### A target volume per atom among crystals of space group R32 that contain molybdenum

Among 12 crystals of space group R32 that contain molybdenum, we look for one with a volume per atom of 13.6 Å³, within 0.3 Å³. The volume per atom is calculated for one candidate at a time with PBEsol in VASP.

The following table shows the mean atomic mass of each candidate, a property available before the search begins.

| candidate | mean atomic mass (u) |
|---|---|
| Zr3Mo3Si2 | 77.21 |
| Nb3Al2Mo3 | 77.57 |
| Mo3P2C | 60.30 |
| Mo3PC2 | 57.14 |
| Mo3AsP2 | 70.79 |
| CrWMoN3 | 62.30 |
| AlMo2N3 | 43.48 |
| Ru5Mo3 | 99.15 |
| NaLiMo2O6 | 31.78 |
| Cr3Mo3Si2 | 62.50 |
| Co2Ru3Mo3 | 88.62 |
| PtMo2 | 128.99 |

Earlier results for crystals of space group R32 that contain molybdenum show that those with a higher mean atomic mass mostly have a larger volume per atom as well. This trend guides the choice among the candidates.

The calculation for CrWMoN3, the first candidate, gives 9.4 Å³. This is too low, so the next candidate should have a higher mean atomic mass: Ru5Mo3, with 99.15 u. It gives 14.3 Å³. A linear estimate from the two latest results suggests a mean atomic mass of roughly 93.89 u. Among those not yet tried, Co2Ru3Mo3 is nearest, with 88.62 u. Its result is 13.4 Å³. This result is within the tolerance, and so this crystal is the answer to the search.